The aim is to find the pressure at which the density of PtReSe4 (P3m1) comes to 9.27 g/cm³, within 0.04 g/cm³, using rev-vdW-DF2 calculations in VASP. The accessible settings are limited to 0, 1.5, 3 and 4.5 GPa, and no intermediate values can be run.

The search starts at 0 GPa, which gives 8.94 g/cm³.

It is known that pressure raises the density. With the current value too low, the search moves to 3 GPa, and the run returns 9.49 g/cm³.

Drawing a straight line through the last two results points to about 1.8 GPa. At 1.5 GPa, the nearest setting available, the result is 9.25 g/cm³.

This is within the tolerance of the target, and the search ends.